# SiO2 (rutile): finding the biaxial strain in the (001) plane that gives the wanted band gap

The question is at which biaxial strain in the (001) plane the band gap of SiO2 (rutile) reaches 5.20 eV, within 0.02 eV. I answered it with calculations using PBEsol in FLEUR. Settings other than 0, +0.8, +1.6 and +2.4 % could not be run, so only those values are covered.

First try: 0 %, which gives 5.34 eV. With the first run at the end of the range already too high, the search could only move one way. Running +0.8 % gave 5.21 eV. With that, the target is met within tolerance and no further runs are needed.